Candidates among crystals of two elements for a set maximum atomic spin moment

The search covers 10 crystals of two elements. The goal is a maximum atomic spin moment within 0.10 μB of 1.08 μB, computed with LAK in VASP for one candidate after another. Before these calculations, the structures were relaxed with r2SCAN. From earlier calculations, the candidates have the following densities of states near the Fermi level:

```
candidate,structure,DOS within 0.2 eV of the Fermi level (states/eV per atom)
Mn3Ge,Cu3Au type,0.8
InCo2,P6_3/mmc,0.7
Fe2Sb,P4/nmm,0.5
CoSi,CsCl type,0.1
Co5Pd,P-3m1,0.7
Co2Sn,P6_3/mmc,0.9
NiCu9,P-6m2,0.4
Co7Ni,Pmm2,0.7
V3Zn,Cu3Au type,0.7
CrRh3,Cu3Au type,1.0
```

In earlier results on crystals of two elements, the maximum atomic spin moment was mostly larger for those with a higher density of states near the Fermi level. This trend guides the choice.

1. We begin with Co7Ni. Its maximum atomic spin moment comes out as 1.90 μB.
2. Since the value exceeds the target, we pick Fe2Sb, with a lower density of states near the Fermi level of 0.5 states/eV per atom. Its result is 2.93 μB.
3. The result for Fe2Sb moved away from the target, against the rule of thumb, so the density of states near the Fermi level is not all that counts. The search continues. Since the value exceeds the target, we pick CoSi, with a lower density of states near the Fermi level of 0.1 states/eV per atom. Its result is 1.01 μB.

This crystal is the one that was looked for, so the search ends after three runs.